# Finding the pressure that gives ZnNiCu2 (P4/mmm) the wanted Fermi velocity

The question here is at which pressure the Fermi velocity of ZnNiCu2 (P4/mmm) reaches 6.381 ×10⁵ m/s, within 0.007 ×10⁵ m/s. We answer it with PBE calculations in Elk. These calculations start from structures that had already been relaxed with PBEsol. Only a fixed set of settings is available for runs, namely 0, 1.5, 3, 4.5 and 6 GPa.

Our first run is at 0 GPa, with a result of 6.339 ×10⁵ m/s. With the first run at one end of the range and its value too low, the remaining choices all lie on one side. Running 3 GPa gives 6.416 ×10⁵ m/s. A linear estimate from the last two runs gives about 1.6 GPa. The nearest setting we can use is 1.5 GPa, and it gives 6.379 ×10⁵ m/s. This falls inside the tolerance, so the search is finished.

For reference, this is the full list of runs, oldest first:

| pressure (GPa) | mean Fermi velocity (×10⁵ m/s) |
|---|---|
| 0 | 6.339 |
| 3 | 6.416 |
| 1.5 | 6.379 |